A search was made for the share of Se replaced by S that brought the volume per atom of TaSe2 (CdI2 type) to 17.6 Å³, within 0.1 Å³, using calculations with LDA in SIESTA 5.4.2. Runs were possible only at the following settings: 0, 25, 50, 75 and 100 %.

The first run, at 0 %, gave 20.3 Å³.
Because the opening run sat at an extreme of the range and its result exceeded the target, the search continued from the one side left open. Setting 25 % was tried next and yielded 19.6 Å³.
From a linear estimate based on the last two runs, the target was expected at about 96 %. The next run, at 100 %, gave 17.6 Å³.
As this was within the tolerance, the search stopped at that point.